Which of 11 crystals that contain germanium has an effective hole mass of 1.5 mₑ, within 0.1 mₑ? Calculations with r2SCAN in GPAW answer this, one candidate at a time. The table below gives the band gap of every candidate, taken from earlier calculations.

| candidate | band gap (eV) |
|---|---|
| Zn2SiGeSb4 (Pc) | 0.32 |
| YTaSiGeO8 (I-4m2) | 3.91 |
| Si9GeSn2 (Fmm2) | 0.37 |
| ZnBeGeSnP4 (I-4) | 1.23 |
| SiGeO4 (I4_1md) | 3.90 |
| Al4GeO8 (C2/m) | 4.77 |
| ZrSi2GeO8 (C2/m) | 3.70 |
| Si5Ge7 (R3) | 0.53 |
| Zn2Ge2AsP3 (C2) | 1.35 |
| HfSiGeSnO8 (Cmmm) | 2.70 |
| SiGePbO6 (P2) | 2.16 |

Earlier results for crystals that contain germanium show that those with a larger band gap mostly have a larger effective hole mass as well, and this guides the choice among the candidates.

1. A first calculation, for Si9GeSn2, gives 0.2 mₑ.
2. This is too low, so a crystal with a larger band gap comes next: Zn2Ge2AsP3, whose band gap is 1.35 eV. It gives 0.2 mₑ.
3. Being too low, this points towards a larger band gap. The candidate HfSiGeSnO8, with a band gap of 2.70 eV, gives 1.6 mₑ.

With this value inside the tolerance, the crystal in question has been found.